Our target is a volume per atom of 12.07 Å³, within 0.20 Å³, among 11 crystals of space group R3m that contain oxygen. The volume per atom is calculated one crystal at a time with SevenNet-l3i5 in SevenNet.

For each candidate we already know the mean atomic mass, shown in the table below.

```
candidate  mean atomic mass (u)
CsLiTa2O6                    60
ZnCuO2                       40
BaSrZr2O6                    50
BaTi2PbO6                    54
NaNbO3                       33
GaInCd3O6                    56
KLiTa2O6                     50
Li2V3MnO8                    25
Zn3Al2O6                     31
Mg2CuGeO4                    31
InGaZnO4                     45
```

We can use a trend from earlier results. For crystals of space group R3m that contain oxygen, the volume per atom is mostly larger where the mean atomic mass is higher. First up is Zn3Al2O6, with a volume per atom of 10.90 Å³. Too low, so we move to a higher mean atomic mass and try ZnCuO2 (40 u), which gives 12.15 Å³. This is the crystal we were looking for, found after two runs.